**Selection from crystals that contain aluminium by maximum atomic spin moment**

Calculations with PBE+U in VASP 6.6.1 were made, one candidate at a time, to find which of 10 crystals that contain aluminium had a maximum atomic spin moment of 7.0 μB within 0.1 μB.

Earlier calculations had already given the volume per atom of every candidate. These values are listed below.

| candidate | structure | volume per atom (Å³) |
|---|---|---|
| Al2Fe2Sb2O9 | Pbam | 13.2 |
| LiAl3Fe2O8 | R3m | 9.8 |
| CrAlFeO4 | Imma | 10.6 |
| LiAlFeF6 | P321 | 11.1 |
| AlFe2F9 | P-3m1 | 13.8 |
| RbVAlO4 | Cm | 17.7 |
| Eu10Zn3AlRu6 | R3 | 25.2 |
| GdAl12Pb16 | I-43m | 26.4 |
| MnAlAgF6 | P4_2nm | 13.4 |
| Gd5Al2Sb6 | Pbam | 28.3 |

Previous results for crystals that contain aluminium indicated that the maximum atomic spin moment mostly rose with the volume per atom, those with a larger volume per atom having a larger maximum atomic spin moment. The search followed this.

LiAlFeF6 came first and gave a maximum atomic spin moment of 3.8 μB.

The value was below the target. A larger volume per atom was needed, and Eu10Zn3AlRu6, at 25.2 Å³, gave 6.8 μB.

A linear estimate from the last two results pointed to a volume per atom of about 26.1 Å³. The nearest remaining candidate was GdAl12Pb16 (26.4 Å³), which gave 7.0 μB.

This was the crystal that was sought, and the search stopped after three runs.